The search covers 16 crystals that contain indium for a volume per atom of 30.799 Å³, within 0.700 Å³. Each candidate is run separately with PBE+D3(BJ) in GPAW. The table gives the known mean atomic mass for every candidate.

| candidate | mean atomic mass (u) |
|---|---|
| Ga3InSe2S2 (P3m1) | 68.3 |
| In2W2PC (Amm2) | 106.7 |
| In4Te2SeS (P3m1) | 103.2 |
| Ga2In4TeSe5 (Cm) | 93.4 |
| In2Se3 (Pnma) | 93.3 |
| TaInSe4 (P-6m2) | 101.9 |
| GaInSeS (Cm) | 73.9 |
| InBN2 (P-4m2) | 38.4 |
| GaInN2 (R3m) | 53.1 |
| GaInSeS (R3m) | 73.9 |
| GaInAs2 (P-4m2) | 83.6 |
| TaInSe2S2 (Pm) | 86.3 |
| InAuSeS (P3m1) | 105.7 |
| In2SeS (R3m) | 85.2 |
| InBi2SbTe6 (Pm) | 142.0 |
| GaInAg2Te4 (I-4) | 113.8 |

Since a higher mean atomic mass has mostly meant a larger volume per atom for crystals that contain indium in earlier results, the next candidate is picked by its mean atomic mass.

First up is In2Se3, at 29.362 Å³.

The result is too low. Next comes In4Te2SeS, whose mean atomic mass is higher (103.2 u). It gives 31.025 Å³.

This crystal is the one the search was looking for.